For Zr4Pt3RuSi4 (Pm), we looked for the strain along [010] under uniaxial stress at which the volume per atom was 16.551 Å³, give or take 0.006 Å³. We ran SevenNet-0 in SevenNet 0.13.0 at one setting after another. We restricted ourselves to 0, +1, +2 and +3 %, because no calculations could be carried out at any other setting.

We began with a run at +2 %, which gave 16.622 Å³. At this point the value was too high. We knew that stretching a crystal usually gives it more volume, so we chose 0 % as the next setting, on the side that this pointed to. It gave 16.549 Å³. The value lay within the tolerance, and the search was complete after two runs. If we interpolated between our runs, exactly 16.551 Å³ would come at about +0.05 %.